Using PBEsol in Quantum ESPRESSO 7.5, we went through 10 films with (110) faces that contain lanthanum one candidate at a time, looking for one with a work function of 2.87 eV, within 0.04 eV. The following table collects the mean nearest-neighbour distance for each candidate, as obtained in earlier calculations.

| candidate | crystal structure | film | mean nearest-neighbour distance (Å) |
|---|---|---|---|
| LaAu(110) | CsCl type | 5.3 Å | 2.9964 |
| LaP(110) | rock salt | 12.7 Å | 2.8807 |
| La5Al3Ge5Sn2(110) | – | 8 Å, Sn at the surface | 2.6963 |
| La5Al3Ga2Ge5(110) | – | 8 Å, Ga at the surface | 2.6765 |
| LaNi2SiGe(110) | I4mm | 6.2 Å | 2.4132 |
| LaCd(110) | – | 11 Å, Cd at the surface | 3.2691 |
| La5Al3In2Ge5(110) | – | 8 Å, In at the surface | 2.7006 |
| LaSe(110) | rock salt | 12.8 Å | 2.9593 |
| Ca3La2(110) | – | 10 Å, La at the surface | 3.7501 |
| La(110) | fcc | 10.9 Å | 3.5348 |

Earlier work on films with (110) faces that contain lanthanum shows that their mean nearest-neighbour distance and work function mostly move in opposite directions: a larger mean nearest-neighbour distance tends to mean a smaller work function. This informs our choice.

The first candidate is La5Al3In2Ge5(110), with a work function of 3.70 eV.

To bring the result down, we pick a crystal with a larger mean nearest-neighbour distance, namely La(110) (3.5348 Å), and obtain 2.89 eV.

This meets the target of 2.87 eV within the tolerance, so the search ends with this crystal.